Task: find the biaxial strain in the (100) plane at which the density of Al2In2Sb3As (Pmm2) reaches 4.90 g/cm³, within 0.01 g/cm³. Calculations with PET-OMAD-S in UPET answer this. At -1.6, -0.8, 0, +0.8 and +1.6 % a run is possible, and at no other setting.

Starting at 0 % yields 5.00 g/cm³. Because stretching a crystal usually lowers its density, a value that is too high calls for a move toward +0.8 %. There the result is 4.95 g/cm³.

From the last two runs, a linear estimate gives roughly +1.60 %. +1.6 % is the nearest setting on offer, and it yields 4.90 g/cm³. That is within the tolerance of the target, so the search ends.